We want to find the biaxial strain in the (0001) plane at which LaAgSO (P3m1) has a band gap of 0.197 eV, to within 0.009 eV. The calculations use PW91 in SIESTA. The structures used here had already been relaxed with PBE. Only the settings -0.8, 0, +0.8 and +1.6 % can actually be computed here.

Starting at 0 %, we obtain 0.260 eV. Too high so far. A second run at +1.6 %, to learn the direction, gives 0.372 eV.

The last two runs, joined by a straight line, point to roughly −0.90 %. We take −0.8 %, the nearest option, which gives 0.198 eV. That is within the tolerance, so the search ends here after three runs.